Using strain along [110] under uniaxial stress to steer SiC (zinc blende) toward a chosen band gap

We look for the strain along [110] under uniaxial stress that brings the band gap of SiC (zinc blende) to 2.38 eV, within 0.02 eV, calculating each setting with GLLB-SC in GPAW. Structural relaxation was done beforehand, with PBEsol. The settings available for the runs are 0, +1, +2 and +3 %, and no others.

The search opens with a run at 0 %, which gives 2.50 eV.

The value from the first run, made at the extreme setting, is too high. With only one direction left, we take +1 % next. The result is 2.38 eV.

The value lies within the tolerance of the target, so no further runs are needed.